**Selecting the pressure for a given density in W (bcc)**

This section seeks the pressure for which W (bcc) attains a density of 19.54 g/cm³, allowing a deviation of 0.07 g/cm³. The density is calculated with PET-MAD-S 1.6 using UPET. Runs were possible at 0, 5, 10 and 20 GPa only, and the discussion below is confined to these settings.

Beginning at 0 GPa, the first run returns 19.15 g/cm³. At 5 GPa, the calculation gives 19.56 g/cm³. This setting was selected because the preceding value was too low and because pressure raises the density. This is sufficiently close to the target value of 19.54 g/cm³, and the search ends here.